## Following the volume per atom of NbReMo2S8 (Imm2) as the biaxial strain in the (010) plane changes, up to the target value

The question here is at which biaxial strain in the (010) plane the volume per atom of NbReMo2S8 (Imm2) reaches 18.255 Å³, within 0.050 Å³, and we answer it with PET-MAD-S 1.6+D3(BJ) calculations in UPET. What we have to work with is a fixed set of settings, namely -1.5, -0.75, 0, +0.75 and +1.5 %.

The first run is at -0.75 %, and it comes out at 17.820 Å³.

What we have so far is too low. Physics helps here: stretching a crystal usually gives it more volume. Following that, the next setting is +0.75 %, and it gives 18.268 Å³.

That result is within the tolerance, and the search ends.

Between the runs, an interpolation puts the exact value of 18.255 Å³ at about +0.706 %.